We seek the biaxial strain in the (0001) plane at which Zn5TeC2 (P-62m) has a mean nearest-neighbour distance of 2.1040 Å, to within 0.0008 Å. The mean nearest-neighbour distance is calculated with PBE using VASP. Consider only -3, -2, -1 and 0 %, since runs at any other setting are not possible here.

We begin at 0 % and obtain 2.1152 Å. With the value too high, the next setting is chosen on the side indicated by the fact that stretching a crystal usually moves its atoms apart. This is -1 %, and the result is 2.1092 Å. The line through the two most recent results meets the target at roughly -1.9 %. Rounded to an available setting, this is -2 %, giving 2.1036 Å. Since this agrees with the target 2.1040 Å within the tolerance, the search stops here.

All runs are tabulated below in the order performed.

```
strain (%)  mean nearest-neighbour distance (Å)
0                                        2.1152
-1                                       2.1092
-2                                       2.1036
```